Finding the share of Al replaced by Sc at which AlN (P4_2/mnm) has the desired lattice parameter c

At what share of Al replaced by Sc does the lattice parameter c of AlN (P4_2/mnm) reach 3.1747 Å, within 0.0200 Å? This is determined by calculations with HSE06 in the unnamed code. Calculations are possible at 0, 25, 50, 75 and 100 % and at no other settings.

Starting at 50 %, the result is 3.2789 Å. The result exceeds the target. To find which way to go, a further run is made at 25 %, which gives 3.1881 Å. This value meets the tolerance, and no further runs are needed.